Among 12 crystals that contain molybdenum, I searched for one with a density of 8.559 g/cm³, to within 0.300 g/cm³, calculating candidates one by one with PET-OMat-S in UPET. For each candidate the table gives the known mean atomic mass.

```
candidate	structure	mean atomic mass (u)
VMoN2	P312	44
W5Mo3N8	C2/m	82
WMo7	P2/m	107
Mo6PbS8	R-3	69
ReMo4	C2/m	114
Ti2TaAl12Mo	P4/mmm	44
ZrMoN2	P-6	54
Ca2TiMoO6	P4/mmm	32
MoBiN3	P4mm	69
WMo3N4	P-3m1	66
HfMoN2	P4/mmm	76
NbMoN2	P-6m2	54
```

Earlier results for crystals that contain molybdenum show that those with a higher mean atomic mass mostly have a higher density. I use this to guide the choice.

My first calculation is for HfMoN2. The result is 11.446 g/cm³.

That is too high, so I take a crystal with a lower mean atomic mass: NbMoN2, with 54 u. It gives 8.602 g/cm³.

I stopped here, since this crystal fits the target of 8.559 g/cm³.